This example searches 12 films with (010) faces for a minimum direct gap of 1.103 eV, within 0.080 eV. Using CP2K with optB88-vdW, we calculate the candidates one by one.

We begin with what is already known. Earlier calculations provide the mean nearest-neighbour distance for every candidate, and these values are collected here.

```
candidate         crystal structure                    film  mean nearest-neighbour distance (Å)
LaCO(010)                      C2/m                   5.9 Å                               1.9649
ZrTiO4(010)                P2_12_12                  12.8 Å                               1.9240
Hf3Sn3S4O8(010)                   –   7 Å, S at the surface                               2.1233
SnS(010)                       Pnma                   8.0 Å                               2.5818
Sc2GeTe2Se2(010)               Imm2                   8.7 Å                               2.6875
PtI2(010)                    P2_1/c                  12.8 Å                               2.6494
RbAuI3(010)                    C2/m                  11.8 Å                               2.8970
HfSnO4(010)                       –   7 Å, O at the surface                               2.0093
CsI3(010)                      Pnma                  10.2 Å                               3.2073
Hf3Sn3Se4O8(010)                  –  7 Å, Se at the surface                               2.1543
Al4SbAs2P(010)                   Cm                  10.2 Å                               2.4443
Li2O(010)                      Pnma                   6.2 Å                               1.8821
```

Earlier results for films with (010) faces show that those with a larger mean nearest-neighbour distance mostly have a smaller minimum direct gap, and this guides the choice of candidates.

The first candidate is RbAuI3(010), with a minimum direct gap of 0.635 eV. That is too low, so the next candidate should have a smaller mean nearest-neighbour distance: PtI2(010), at 2.6494 Å. It gives 0.499 eV. The result for PtI2(010) moved away from the target, against the rule of thumb. So the mean nearest-neighbour distance is not all that counts. The search continues. As the value falls short of the target, a crystal with a smaller mean nearest-neighbour distance is chosen next. This is Al4SbAs2P(010), at 2.4443 Å, and the result is 1.142 eV. This crystal therefore meets the target, and the search stops after three runs.